## Search over pressure for a chosen lattice parameter a of TaNbIn2Se4 (P-6m2)

Using MACE-MPA-0 in MACE 0.3.16, I searched for the pressure at which TaNbIn2Se4 (P-6m2) has a lattice parameter a of 3.43 Å, to within 0.01 Å. The available runs cover 0, 1.5, 3 and 4.5 GPa and nothing in between.

At 0 GPa the result is 3.48 Å. With the value too high, I used what is known from physics: pressure usually shortens the lattice parameters. That pointed me to 1.5 GPa, and the run gave 3.46 Å. Right direction, but not far enough. At 3 GPa the result is 3.43 Å. That is close enough, so no further runs were needed.